Goal: find the pressure at which the effective hole mass of KYSn2O6 (Amm2) reaches 1.59 mₑ, within 0.01 mₑ. Calculations with r2SCAN in GPAW answer this. The settings open to us are limited to 0, 2.5, 5 and 7.5 GPa.

Starting at 0 GPa: 1.64 mₑ.

Since the first run was at the end of the range and already came out too high, the search can move in one direction only. 5 GPa gives 1.59 mₑ. This is within the tolerance, so the search ends.